## Setting the biaxial strain in the (0001) plane to get the target mean nearest-neighbour distance for Mg2SiGeO6 (R3)

I wanted to find the biaxial strain in the (0001) plane at which Mg2SiGeO6 (R3) has a mean nearest-neighbour distance of 1.861 Å (tolerance 0.001 Å), so I ran MACE with MACE-MPA-0 at several settings. Runs are possible only at -0.5, 0, +0.5 and +1 %.

I started at 0 % and got 1.867 Å. The value so far was too high. Since stretching a crystal usually moves its atoms apart, I knew which side to go to, and the next run at -0.5 % gave 1.862 Å. Close enough to the target, so I stopped here.